For LiGaS2 (I-42d), we want an electronic permittivity of 4.8 (within 0.1) and ask which share of S replaced by Se gives it. Calculations with r2SCAN in the unnamed plane-wave code were used to find out. Our choice was restricted to the settings we could actually run, which were 0, 25, 50, 75 and 100 %.

The run at 50 % comes out at 5.0.

The result is too high. With only one point the direction is unclear, so we checked 100 % as well: 5.3.

The linear estimate from the last two runs is about 17 %. We used 25 %, the nearest available setting, which gives 4.8.

That is within the tolerance, so the search stops here.